**SiO2 (P6_222): finding the strain along [0001] under uniaxial stress that gives a chosen band gap**

At which strain along [0001] under uniaxial stress does the band gap of SiO2 (P6_222) come to 6.324 eV, within 0.006 eV? I answered this with optB88-vdW calculations in CP2K. Runs can be done at -1.6, -0.8, 0, +0.8 and +1.6 % and at no other setting.

My first run was at −1.6 %. It gave 6.348 eV. Starting from the extreme setting gave a result above the target, so there was only one direction left to go. I moved to −0.8 %, and the result was 6.327 eV. Since this lies within the tolerance, no further runs were needed. The search took two runs in total.